At which share of Ge replaced by Si does the lattice parameter a of AlGaGeO5 (Pc) reach 5.823 Å, within 0.006 Å? Runs with PBE in the unnamed code answer this. The available settings are 0, 25, 50, 75 and 100 %. No other setting can be run.

First, 100 %: the run gives 5.715 Å. The first run used the setting at one end of the range, and its result was too low. Only settings on one side remain, so the next run used 75 %, which gave 5.732 Å. Right direction, too small a step. The next run, at 50 %, gives 5.752 Å. That moved toward the target without reaching it, so the search goes on to 25 %, which gives 5.799 Å. The step helped but fell short. Further on, at 0 %, the result is 5.825 Å. Since the result is within the tolerance, the search ends. Exactly 5.823 Å would fall near 1.9 %, interpolated from the runs.